Which of 15 crystals that contain calcium reaches a band gap of 0.9 eV, within 0.2 eV? We answer this with PBE in Quantum ESPRESSO, calculating one candidate at a time. Earlier calculations supply these values of the formation energy for the candidates:

| candidate | structure | formation energy (eV/atom) |
|---|---|---|
| CaFeCoAs2 | I-4m2 | -0.54 |
| CaHfAl2O6 | Imm2 | -3.08 |
| CaHClO | P6_3mc | -2.15 |
| Ca2AgSi | Amm2 | -0.35 |
| CaMgAsBr | Pmm2 | -1.07 |
| SrCaZr2O6 | Cmmm | -3.26 |
| SrCaHfBiO6 | F-43m | -2.34 |
| Ca2HfSnO6 | Amm2 | -2.69 |
| Ca8ZnCdO10 | R-3m | -2.58 |
| CaZrSi2Sn2 | Imm2 | -0.14 |
| CaAl8InCo2 | Cmmm | -0.28 |
| CaSO3 | Pnma | -2.11 |
| CaSn2PbO6 | P4/mmm | -1.69 |
| CaSc2Si2O8 | P-3c1 | -3.11 |
| CaHg5 | F-43m | -0.16 |

The search draws on a trend from earlier results: crystals that contain calcium with a higher formation energy mostly have a smaller band gap. For CaHfAl2O6, the first candidate, the calculation yields 4.3 eV. Too high, so we choose CaMgAsBr, whose formation energy is higher at -1.07 eV/atom. Its result is 1.0 eV. This crystal meets the target, and the search ends.